Matching a target mean nearest-neighbour distance in CoSn (P6/mmm) through the shear strain between [0001] and [11-20]

To find the shear strain between [0001] and [11-20] at which the mean nearest-neighbour distance of CoSn (P6/mmm) comes to 2.6044 Å (within 0.0010 Å), I ran MACE-MPA-0 calculations in MACE. As for the grid, it covers 0, +0.75, +1.5 and +2.25 % and nothing in between, since no other settings could be run.

At 0 %, the first calculation comes out at 2.6125 Å. With the first run at the end of the range already too high, the search could only move one way. Running +1.5 % gave 2.6019 Å. The runs at 0 % and +1.5 % fall on either side of the target. Going to +0.75 %, between the two, gives 2.6072 Å. In the end no available setting works. The target, 2.6044 Å, lies between the results of the neighbouring settings +0.75 % and +1.5 %, and both fall outside the tolerance. +1.5 % is closest, at 2.6019 Å, and a straight-line estimate between the two puts the target near +1.15 %.